# Tuning the lattice parameter a of Ge5SnN8 (Pm) by share of Ge replaced by Si

I want to find the share of Ge replaced by Si at which Ge5SnN8 (Pm) has a lattice parameter a of 8.11 Å, within 0.02 Å. For this, I run r2SCAN calculations in VASP. The protocol allows runs at 0, 40, 60, 80 and 100 % and at no other settings.

Run 1 is at 80 %. It gives 7.82 Å. With the value below the target and only one run done, I probe at 60 %. The result is 7.86 Å.

The direction was right, but the step too short. At 40 %, further on, the result is 7.97 Å. Drawing a straight line through the last two runs puts the target at roughly 15 %. I take 0 %, the nearest available, and get 8.12 Å. The result lies within the tolerance. I end the search after four runs.